This search determined the strain along [110] under uniaxial stress at which the band gap of Ba2SnO4 (I4/mmm) equalled 2.668 eV within 0.005 eV, using PBEsol in Elk. Structural relaxation had been carried out earlier with a different method, r2SCAN. The available settings were limited to -1, 0, +1 and +2 %, and no runs were made at other values.

Starting at 0 %, the calculation returned 2.743 eV. The result exceeded the target, but one run alone did not indicate the direction. A second run at +1 % gave 2.709 eV.

The straight line through the two most recent results crossed the target near +2.2 %. At +2 %, the nearest available setting, the result was 2.671 eV. This lay within the tolerance, and no further settings were tried.